Adjustment of pressure for a prescribed lattice parameter a of MoTeO6 (Pmm2)

At which pressure does the lattice parameter a of MoTeO6 (Pmm2) reach 3.7298 Å, within 0.0040 Å? This is determined by calculations with PET-OMat-S in UPET 0.3.1. No settings other than 0, 3, 6 and 12 GPa were considered in the calculations.

The value obtained in the first run, at 0 GPa, is 3.8080 Å. The next run used 6 GPa, which gave 3.7668 Å. This setting was chosen on the side indicated by physics, since pressure usually shortens the lattice parameters and the preceding value was too high.

The target is estimated at about 11.4 GPa by a straight line through the two latest runs. The nearest setting that can be used is 12 GPa, and it gives 3.7323 Å. This value lies within the tolerance, so the search was concluded after three runs.

The runs are summarized in the following table in the order in which they were made.

```
pressure (GPa),a (Å)
0,3.8080
6,3.7668
12,3.7323
```